We seek the biaxial strain in the (0001) plane that brings the maximum zone-centre phonon frequency without LO shift of HfS2 (CdI2 type) to 336.30 cm⁻¹, within 1.00 cm⁻¹, using PBE+D3(BJ) calculations in GPAW 26.7.0. Given: calculations can be carried out at -3, -2, -1 and 0 % and at no intermediate or further setting.

The first run is at 0 % and gives 333.94 cm⁻¹. The starting setting was at one end of the range, and it fell short. Hence only settings on the opposite side are left, and -2 % is tried next, giving 344.57 cm⁻¹. Since the target falls between the results at -2 % and 0 %, the next run is at -1 %, which lies between them. Result: 339.29 cm⁻¹. Search ended without a match. Adjacent settings -1 % and 0 % bracket 336.30 cm⁻¹, yet neither is within the tolerance. The nearer result is that of 0 %, 333.94 cm⁻¹. By linear interpolation, the target would be reached at about -0.4 %.